At which strain along [001] under uniaxial stress does the minimum direct gap of NbAsO4 (Pna2_1) reach 2.92 eV, within 0.01 eV? This is answered with PBE calculations in VASP. Before these calculations, the structures had been relaxed with PBEsol. The calculations are limited to 0, +0.8, +1.6 and +2.4 %, and no other settings are possible.

Run 1 is at 0 %. It gives 2.96 eV.

First run: extreme setting, value too high. Only the settings on one side remain, so +1.6 % comes next. Result: 2.88 eV.

A linear estimate through the two latest runs points to about +0.80 %. Taking the nearest setting, +0.8 %, we obtain 2.92 eV.

This is within the tolerance, so the search stops here.

All runs from this search are collected below in the order they were carried out.

```
strain (%),minimum direct gap (eV)
0,2.96
1.6,2.88
0.8,2.92
```